Problem: at which share of Fe replaced by Pd does the maximum atomic spin moment of Fe (bcc) reach 2.630 μB, within 0.020 μB? I answer this with OFR2 calculations in VASP 6.6.1. I took the crystal structures from earlier relaxations with r2SCAN. Only the following settings can be computed: 0, 3.12, 6.25 and 12.5 %.

The first run, at 0 %, gives 2.308 μB. I began with the setting at the end of the range. The value there is too low, so the remaining candidates all lie on one side, and I continue with 6.25 %, which gives 2.624 μB. This is within the tolerance, so the search ends here after two runs.